Here we search for the pressure that gives ZnCd2S3 (Imm2) a lattice parameter b of 11.7813 Å, within 0.0100 Å, using r2SCAN+D4 in the unnamed code. Keep in mind that runs can be done at 0, 1.5, 3 and 6 GPa and nowhere in between.

A first run at 0 GPa gives 12.0726 Å. Because pressure usually shortens the lattice parameters, a value that is too high points to 1.5 GPa. That run gives 11.9895 Å. From the last two runs, a linear estimate puts the target at about 5.3 GPa. At 6 GPa, the nearest available setting, the result is 11.7783 Å. The result is within the tolerance, so no more runs are needed. The search took three runs.